Our task is to find the strain along [0001] under uniaxial stress at which LuYO3 (P6_3/mmc) has a minimum direct gap of 2.96 eV, within 0.01 eV. We shall do this by running PBEsol calculations in VASP. Only the following settings are available for the runs: -3.6, -2.4, -1.2 and 0 %.

The first run, at 0 %, gives 3.07 eV. Our first run sat at one end of the range of settings, and the value it gave was too high. The only way forward is towards the other end, so we try -2.4 % next and obtain 2.96 eV. That falls within the tolerance, and the search is complete.